Setting the lattice parameter c of CaSnO3 (R-3) by variation of pressure

Calculations (PBE+D3(BJ), SIESTA 5.4.2) are used to find at which pressure the lattice parameter c of CaSnO3 (R-3) equals 14.708 Å, to within 0.040 Å. Runs are possible only at the following settings: 0, 3, 6, 9 and 12 GPa.

The first run is made at 12 GPa. Result: 14.533 Å. The value so far is too low. Since pressure usually shortens the lattice parameters, the next setting was taken on the side this indicates: 6 GPa, which gave 14.875 Å. The linear estimate is about 8.9 GPa. Nearest setting: 9 GPa. Result: 14.703 Å. This falls within the tolerance, so no further settings were tried.